Which of these 11 crystals of three elements reaches a maximum zone-centre phonon frequency without LO shift of 364.39 cm⁻¹, within 10.00 cm⁻¹? We find out by running PET-OMat-S in UPET on one candidate after another. We start from the known mean atomic mass of each candidate:

| candidate | structure | mean atomic mass (u) |
|---|---|---|
| Ga2IrRu | P4/mmm | 108.2 |
| AuSnBi | P3m1 | 174.9 |
| AlCo2Ag3 | P2/m | 78.1 |
| HfTiSi4 | Amm2 | 56.4 |
| TlSbS2 | R-3m | 97.6 |
| Al6SbAs5 | Cm | 54.9 |
| Nb2Pd3Te8 | Pbam | 117.4 |
| HfCrAs4 | Cm | 88.4 |
| ZrCdBi2 | R-3m | 155.4 |
| WMoN2 | P-6m2 | 77.0 |
| CuPd3Sn4 | P-3m1 | 107.2 |

Earlier results give a guide for crystals of three elements: when the mean atomic mass is higher, the maximum zone-centre phonon frequency without LO shift is mostly lower.

We begin with TlSbS2, which gives 231.21 cm⁻¹. The value is too low. Going to a lower mean atomic mass, the next candidate is Al6SbAs5 at 54.9 u, giving 366.93 cm⁻¹. That matches 364.39 cm⁻¹ within the tolerance, so this crystal is our answer.